Here is our question. At which strain along [100] under uniaxial stress does the volume per atom of LaYAl2O6 (I-42m) reach 10.84 Å³, within 0.01 Å³? We answer it with PET-OMat-S calculations in UPET 0.3.1. Only the following settings can be chosen for a run: -1.6, -0.8, 0, +0.8 and +1.6 %.

First we try 0 %. We obtain 10.74 Å³. The current value is too low. Here the physics helps, since stretching a crystal usually gives it more volume. The next setting is therefore +1.6 %. It gives 10.84 Å³. The result is close enough to the target of 10.84 Å³. We can stop the search now.